# Search among crystals that contain lead for a target volume per atom

The aim was to find which of 9 crystals that contain lead had a volume per atom of 34.2 Å³, within 1.0 Å³. The volume per atom was calculated for one candidate at a time with PBE+D3(BJ) in Quantum ESPRESSO 7.5. The mean atomic mass of every candidate was already known and is listed below.

| candidate | structure | mean atomic mass (u) |
|---|---|---|
| Si4PbC7 | P-6 | 33.63 |
| PbI2 | R-3m | 153.67 |
| HgPbTe2 | R3m | 165.75 |
| PbBi6Te10 | R-3m | 161.00 |
| CdSi2PbO7 | C2 | 44.34 |
| GeSn2Pb | Pmm2 | 129.31 |
| CdPbO2 | Pmma | 87.90 |
| MgPbO2 | P4mm | 65.88 |
| CaPb2I6 | P3m1 | 135.10 |

In earlier results for crystals that contain lead, those with a higher mean atomic mass mostly also had a larger volume per atom, and this trend guided the search.

The search began with CdPbO2, whose volume per atom came out as 15.7 Å³. Since the value was too low, HgPbTe2 was calculated next, as its mean atomic mass of 165.75 u was higher. The result was 37.5 Å³. A linear estimate from the last two results placed the target near a mean atomic mass of 153.97 u. The closest remaining candidate was PbI2, at 153.67 u, which gave 41.6 Å³. PbI2 did not follow the rule of thumb, and its result lay further from the target. The mean atomic mass was thus not all that counted, and the search went on. To bring the value down, a lower mean atomic mass was needed. GeSn2Pb, with a mean atomic mass of 129.31 u, came next and gave 33.9 Å³. With this, the crystal matching 34.2 Å³ had been found, after four runs.